**Finding the pressure that gives MgPbS2 (P3m1) a chosen mean nearest-neighbour distance**

Our target is a mean nearest-neighbour distance of 2.540 Å for MgPbS2 (P3m1), with a tolerance of 0.007 Å. The setting we vary is the pressure, and each run uses PET-MAD-S 1.6 in UPET. In this workflow the setting can take the values 0, 2, 4 and 8 GPa and nothing in between.

At 2 GPa, the first calculation gives 2.518 Å.

The next run uses 0 GPa. It was chosen because the value so far is too low and because pressure usually brings the atoms closer together. The result is 2.552 Å. The target of 2.540 Å lies between the results for 0 GPa and 2 GPa, which are neighbouring settings, but neither result is within the tolerance. The closer of the two is 0 GPa, with 2.552 Å. A straight line between the two results reaches the target at about 0.7 GPa.